We determine the biaxial strain in the (001) plane at which the in-plane stress of Ga2O3 (C2/m) reaches −6.423 GPa to within 0.600 GPa, using PBE calculations performed with VASP 6.6.1. Calculations could be carried out only at -2, -1, +1 and +2 %.

The search starts at +2 % and returns 6.152 GPa. The value obtained so far is too high. Since more stretching needs more tensile stress, the next run used +1 %, which gave 3.117 GPa. A straight line through the last two runs reaches the target at approximately −2.1 %. The nearest available setting, −2 %, gives −6.250 GPa. The result agrees with the target of −6.423 GPa within the tolerance, which concludes the search.